Finding the strain along [11-20] under uniaxial stress that gives BeO (wurtzite) a chosen minimum direct gap

For BeO (wurtzite), we want the strain along [11-20] under uniaxial stress that gives a minimum direct gap of 9.42 eV within 0.01 eV. Calculations with HSE06@PBE in GPAW 26.7.0 settle this. Before these calculations, all structures had been relaxed with PBEsol. Keep in mind that runs can be done only at 0, +1, +2 and +3 %.

We start at 0 % and obtain 9.51 eV.

Starting from an extreme setting gave a value that is too high. That leaves settings on one side only, and the next run, with +2 %, gives 9.34 eV.

A straight line through the two latest results hits the target at about +1.1 %. The closest setting is +1 %, with a result of 9.42 eV.

That is within the tolerance, which ends the search after three runs.